At what strain along [100] under uniaxial stress does Cr2Al (I4/mmm) reach a mean nearest-neighbour distance of 2.445 Å, to within 0.001 Å? Calculations with PBEsol in the unnamed plane-wave code can settle this. The choice is limited to -2, -1, 0, +1 and +2 %, so any answer has to be one of those.

At 0 % the result is 2.434 Å. The value so far is too low. Since stretching a crystal usually moves its atoms apart, the next setting to try is +1 %, and that gives 2.439 Å.

The linear estimate through the last two runs is about +2.2 %. Running the nearest setting, +2 %, gives 2.445 Å. That is within the tolerance, so the search stops here.